Using MACE-MPA-0 in MACE, we will search for the strain along [110] under uniaxial stress at which the density of Ba2SnO4 (I4/mmm) comes to 6.357 g/cm³, allowing a deviation of 0.007 g/cm³. For this question, the allowed settings are -1, 0, +1 and +2 %. A run at any other setting is not possible.

As a first run, we take 0 %. This gives 6.376 g/cm³.

So far the value is too high. Since stretching a crystal usually lowers its density, the next setting should lie on the side this points to, so we try +1 %. It gives 6.342 g/cm³.

The search ends without a match. The target of 6.357 g/cm³ lies between the results for 0 % and +1 %, which are neighbouring settings, but neither result is within the tolerance. The closer one is +1 %, with 6.342 g/cm³. A straight line between the two results reaches the target at about +0.6 %.